The task is to find which of 11 crystals of space group P-6m2 has an elastic constant C33 of 642.11 GPa, within 20.00 GPa. The elastic constant C33 is calculated for one candidate at a time with PET-OMat-S in UPET 0.3.1.

The table below lists the volume per atom of each candidate, taken from earlier calculations.

```
candidate    volume per atom (Å³)
TiMo2N3                     9.981
ZrNbC2                     12.646
Mn2CoRuGe2                 13.237
CoNiRu2                    12.364
Al3Ru3W2                   14.678
Ni2HgPb                    18.370
LiLa2ZnIn2                 26.638
Sc2Mn2N3Cl3                16.284
ZrVC2                      13.109
NbCrC2                      9.986
Na2LiCuS2                  18.091
```

Earlier results show that for crystals of space group P-6m2 the elastic constant C33 is mostly lower when the volume per atom is larger. The choice of candidates follows this trend.

1. The first calculation, for Mn2CoRuGe2, gives 200.42 GPa.
2. This is below the target, so a crystal with a smaller volume per atom is taken next: TiMo2N3, with a volume per atom of 9.981 Å³. It gives 628.44 GPa.

This meets the target within the tolerance, and the crystal sought is thus identified.